To find the share of Ga replaced by Al at which the lattice parameter c of Ga4BAs5 (R3m) comes to 47.35 Å (within 0.10 Å), I did a series of GFN1-xTB calculations with tblite. Only 0, 25, 62.5 and 75 % are available as settings for these runs.

The run at 25 % came first, with 47.13 Å. The value was below the target, so I added a run at 75 % to see the direction. That gave 46.31 Å. Going by a straight line through the last two points, about 12 % should hit the target. The nearest setting, 0 %, gave 47.67 Å. Neither of the adjacent settings 0 % and 25 % gets within the tolerance, although 47.35 Å lies between what they give. The best of them is 25 %, with 47.13 Å. By linear interpolation the target would be reached at about 15 %, which is not one of the available settings.